At which share of N replaced by P does the lattice parameter c of Zr3HfN4 (Cmmm) reach 3.24 Å, within 0.01 Å? Calculations with PET-OMat-S in UPET answer this. Calculations are available only at 0, 6.25, 12.5 and 25 %.

The first run is made at 12.5 %. The result is 3.31 Å. The result is too high. A second run at 0 % shows the direction. It gives 3.24 Å. This is within the tolerance, and the search ended.